Which of the crystals of space group Pm-3 has the wanted Young's modulus

Which of 9 crystals of space group Pm-3 has a Young's modulus of 178.65 GPa, within 6.00 GPa? The Young's modulus is calculated for one candidate at a time, with PET-OMAD-S in UPET.

We already have the mean nearest-neighbour distance of each candidate from earlier calculations. They are listed below.

| candidate | mean nearest-neighbour distance (Å) |
|---|---|
| TiPtMo6 | 2.533 |
| GaMo6P | 2.488 |
| GaMo6As | 2.525 |
| Mo6SnPb | 2.592 |
| GaMo6Bi | 2.521 |
| Nb6AlPt | 2.644 |
| Ta6SnPb | 2.700 |
| Nb6BiSb | 2.690 |
| GaMo6Sb | 2.531 |

Earlier results for crystals of space group Pm-3 show that a larger mean nearest-neighbour distance mostly goes with a lower Young's modulus. We use this to choose.

The first candidate is GaMo6As. Its Young's modulus comes out as 316.27 GPa.

That is too high. So a crystal with a larger mean nearest-neighbour distance is next: Nb6BiSb, with 2.690 Å. It gives 193.39 GPa.

This is too high, so we need a larger mean nearest-neighbour distance. Ta6SnPb has 2.700 Å. Its result is 143.76 GPa.

Step back over the results. The rule and the values so far bound the mean nearest-neighbour distance from 2.690 Å to 2.700 Å. No untried candidate fits inside these bounds. Best value reached: 193.39 GPa, for Nb6BiSb. Runs made in total: three runs.